**The volume per atom as a search criterion across crystals of four elements**

We search 12 crystals of four elements for a volume per atom of 14.655 Å³. The tolerance is 0.300 Å³. Candidates are calculated one after the other with PBE in the unnamed plane-wave code.

Below, each candidate appears with its known mean atomic mass.

| candidate | structure | mean atomic mass (u) |
|---|---|---|
| SrTi2PbO6 | P4/mmm | 48.7 |
| CsTlSnF6 | P3m1 | 63.3 |
| ScAlIn2N4 | Fmmm | 44.7 |
| TiWSi2Ge2 | Amm2 | 72.2 |
| Na2Ta2S3O3 | R3 | 55.2 |
| Sc2Al3BN6 | Cm | 22.1 |
| La2TiCoO6 | Fm-3m | 48.1 |
| NbCr2WN2 | P4mm | 68.1 |
| ZrHf2NbO8 | R3m | 55.8 |
| La2ScAl3O9 | P-3m1 | 36.5 |
| Cr2AuRuO4 | C2/m | 58.3 |
| BaLa2TiO6 | R32 | 55.9 |

For crystals of four elements, mean atomic mass and volume per atom mostly rise together in earlier results. A higher mean atomic mass therefore suggests a larger volume per atom.

The first candidate is La2TiCoO6. Its volume per atom comes out at 12.172 Å³.

Below the target, the search moves to a higher mean atomic mass and takes Cr2AuRuO4 (58.3 u). This gives 11.709 Å³.

Against expectation, Cr2AuRuO4 moved the result away from the target. Mean atomic mass is only part of the picture. The search continues. Since the value is too low, we try TiWSi2Ge2. Its mean atomic mass of 72.2 u is higher. The result is 14.820 Å³.

The tolerance is met. The search is complete after three runs.